I search for the strain along [0001] under uniaxial stress that gives In2SbP (R3m) a transverse strain of 0.40 %, within 0.08 %. The runs use CHGNet 0.3.0 in the chgnet package. I can run the calculations at -1.5, -0.75, +0.75 and +1.5 % and at no other settings.

The first run, at +1.5 %, gives -0.81 %. The value so far is too low. Since a crystal that is stretched in one direction usually shrinks across it, I move to +0.75 %, which gives -0.42 %.

From the last two runs, a linear estimate gives about -0.83 %. The nearest available setting is -0.75 %, and there I get 0.43 %. That result is close enough to 0.40 %, and the search ends after three runs.